Tuning the mean nearest-neighbour distance of Zr2Au (I4/mmm) by thickness of a film with (101) faces

The task is to find the thickness of a film with (101) faces for which the mean nearest-neighbour distance of Zr2Au (I4/mmm) equals 2.9304 Å, allowing 0.0006 Å. Runs are done with PBEsol in VASP 6.6.1. The available settings are 6.3, 9.4, 12.6 and 15.7 Å. No runs are possible between or beyond them.

At 6.3 Å the result is 2.9451 Å.

An end setting was used first and its value is too high. Only one side is left to search, and 12.6 Å comes next, with 2.9304 Å.

That meets the target of 2.9304 Å within tolerance. No further runs needed.